### Searching crystals of the CsCl type for a chosen volume per atom

Here is our question. Which of 9 crystals of the CsCl type has a volume per atom of 21.83 Å³, within 0.40 Å³? We calculate the volume per atom for one candidate at a time, using PBEsol+D4 in VASP. The mean atomic mass does not need to be calculated. The table below gives it for every candidate.

| candidate | mean atomic mass (u) |
|---|---|
| PbS | 119.6 |
| TiPd | 77.1 |
| InPd | 110.6 |
| YCu | 76.2 |
| SiO | 22.0 |
| AlRu | 64.0 |
| BiS | 120.5 |
| PbSe | 143.1 |
| TiCo | 53.4 |

Earlier results for crystals of the CsCl type show a trend. Those with a higher mean atomic mass mostly have a larger volume per atom. We use this to guide our choice.

1. First we calculate InPd. The result is 16.84 Å³.
2. This falls short of the target. Next we look for a higher mean atomic mass. We take PbSe, whose mean atomic mass is 143.1 u. It yields 24.76 Å³.
3. A straight line through the last two results puts the target at a mean atomic mass of about 131.1 u. Of the remaining candidates, BiS comes nearest (120.5 u), and it gives 21.57 Å³.

This crystal is the one we wanted. The search ends after three runs.